### Setting the mean nearest-neighbour distance of GePb4C3 (P-4m2) by variation of biaxial strain in the (001) plane

Calculations with PBEsol, performed in CP2K 2026.2, were used to establish at which biaxial strain in the (001) plane the mean nearest-neighbour distance of GePb4C3 (P-4m2) came to 2.381 Å within a tolerance of 0.001 Å. Only the settings -2, -1, 0, +1 and +2 % were accessible to the calculations.

A first calculation was carried out at 0 % and gave 2.390 Å. The current value was too high, and because stretching a crystal usually moves its atoms apart, the search turned to the side this implied. At -2 % the result was 2.381 Å. The value was within the tolerance, so the search concluded after two runs.